## Picking a crystal from crystals of space group P-3m1 by its effective hole mass

Goal: find which of 10 crystals of space group P-3m1 comes to an effective hole mass of 1.2 mₑ, within 0.1 mₑ. I ran optB88-vdW in CP2K 2026.2, one candidate after another. From earlier calculations I have the minimum direct gap for every candidate:

```
candidate  minimum direct gap (eV)
TiSn2S6                      0.510
Ge3I4Br2                     1.103
Sc2Ge2Te5                    0.880
Hf2CN4                       2.841
GaInS2                       0.632
Cs2PtC2                      1.252
ZrHf2S6                      1.512
CdH2O2                       2.001
HfSnS4                       1.652
Ge2Sb2Te5                    0.471
```

In earlier results for crystals of space group P-3m1, the effective hole mass is mostly larger when the minimum direct gap is larger. This trend guides the choice.

1. I began with Cs2PtC2 and got 0.4 mₑ.
2. To bring the value up I chose Hf2CN4, with a larger minimum direct gap (2.841 eV). It gives 1.5 mₑ.
3. Since the result is above the target, I picked CdH2O2, with a smaller minimum direct gap of 2.001 eV. Its result is 1.2 mₑ.

This crystal is the match, and the search is finished after three runs.